The aim is to find, among 11 films with (10-10) faces, a crystal whose ionisation energy is 5.82 eV within 0.10 eV. Each candidate is calculated in turn with PBEsol in the unnamed code.

The table lists the band gap for each candidate, taken from earlier calculations.

| candidate | crystal structure | film | band gap (eV) |
|---|---|---|---|
| ScInN2(10-10) | R-3m | 3.8 Å | 0.439 |
| CrF3(10-10) | R-3c | 4.3 Å | 1.044 |
| GaN(10-10) | wurtzite | 13.8 Å | 1.621 |
| InAs(10-10) | wurtzite | 18.7 Å | 0.294 |
| SiO2(10-10) | P3_121 | 5.7 Å | 3.449 |
| MgO(10-10) | P6_3/mmc | 9.1 Å | 3.076 |
| CdSe(10-10) | wurtzite | 7.4 Å | 1.321 |
| MgZn2Cd3O6(10-10) | P31m | 5.1 Å | 1.437 |
| Al3GaB2N6(10-10) | – | 9 Å, B at the surface | 3.223 |
| AlAs(10-10) | wurtzite | 6.9 Å | 1.528 |
| K2TiF6(10-10) | P-3m1 | 9.9 Å | 4.989 |

For films with (10-10) faces, earlier results show that the ionisation energy is mostly higher when the band gap is larger, so the next candidate is chosen with that in mind.

AlAs(10-10) comes first. Its ionisation energy is 5.43 eV. The result is too low. Next is GaN(10-10), whose band gap is larger at 1.621 eV, and it gives 5.76 eV. It is therefore the crystal that was sought, and no further candidates need checking.